# Searching crystals that contain gallium for a target mean nearest-neighbour distance

Which of these 16 crystals that contain gallium has a mean nearest-neighbour distance of 2.346 Å, within 0.030 Å? I calculated the mean nearest-neighbour distance with MACE-MPA-0+D3(BJ) in MACE 0.3.16, one candidate at a time. For each candidate the mean atomic mass is already known and given here.

```
candidate            mean atomic mass (u)
Al3GaP4 (P-43m)                        34
GaInSbP (P3m1)                         84
GaIn3AsP3 (R3m)                        73
AlGaAu2O4 (R-3m)                       69
GaPO4 (P3_121)                         27
Lu2ScGaO6 (P-6m2)                      56
Ga2In2Sb3As (R3m)                     101
GaIn3P4 (P-4m2)                        67
GaInN2 (R-3m)                          53
Ga6As5P (Cm)                           69
GaIn3Sb2As2 (P-4m2)                   101
Ga6AsN5 (P31m)                         47
Ga3AsP2 (Cc)                           58
GaIn3As2P2 (Amm2)                      78
Sc2GaInSe6 (P-6m2)                     75
Al2Ga3Sb5 (I-4m2)                      87
```

In earlier results for crystals that contain gallium, the mean nearest-neighbour distance is mostly larger when the mean atomic mass is higher. This trend guides the choice.

I began with GaIn3AsP3 and got 2.503 Å. Since the result is above the target, I picked Ga3AsP2, with a lower mean atomic mass of 58 u. Its result is 2.373 Å. That is close enough to 2.346 Å, so the search ends with this crystal.